Tuning the minimum direct gap of Se (P3_221) through the biaxial strain in the (0001) plane

Using PBE+D3(BJ) in Quantum ESPRESSO, we look for the biaxial strain in the (0001) plane that brings the minimum direct gap of Se (P3_221) to 0.417 eV, within 0.020 eV. Keep in mind, though, that runs are possible at -1.6, -0.8, 0, +0.8 and +1.6 % and nowhere in between.

The first run is at 0 %, and it comes out at 0.510 eV.

Too high, but one run alone doesn't show the direction, so we try +0.8 % next and get 0.593 eV.

From the last two runs, a straight line suggests about -0.90 %. So -0.8 % is next, being the nearest we have, and it comes out at 0.429 eV.

That is within the tolerance of the target, so the search stops here.